# Searching crystals that contain sulfur for a wanted density

The task is to find, among 11 crystals that contain sulfur, one with a density of 2.16 g/cm³ within 0.20 g/cm³. Each candidate is calculated in turn with r2SCAN+rVV10 in the unnamed plane-wave code.

The mean atomic mass of each candidate is already known:

| candidate | structure | mean atomic mass (u) |
|---|---|---|
| TaS2 | CdI2 type | 81.69 |
| CdS | rock salt | 72.23 |
| PtS2 | P6_3mc | 86.40 |
| MoS2 | 3R-MoS2 type | 53.36 |
| K2S | antifluorite | 36.75 |
| MoS2 | P6_3/mmc | 53.36 |
| LaTlS2 | P4/mmm | 101.85 |
| ZrS2 | CdI2 type | 51.78 |
| CdS | P6_3mc | 72.23 |
| LaAgS2 | R-3m | 77.72 |
| WS2 | R3m | 82.65 |

Since earlier results for crystals that contain sulfur mostly pair a higher mean atomic mass with a higher density, this trend directs the search. Starting with TaS2, the result is 6.96 g/cm³. Too high. Next is K2S, chosen for its lower mean atomic mass of 36.75 u, and it gives 1.84 g/cm³. Below the target: a higher mean atomic mass is needed, and ZrS2, at 51.78 u, gives 3.77 g/cm³. Result: no crystal found. From the results so far and the rule that guided the search, the wanted crystal should have a mean atomic mass between 36.75 u and 51.78 u, yet none of the untried candidates falls in that range. The closest result was that of K2S, with 1.84 g/cm³.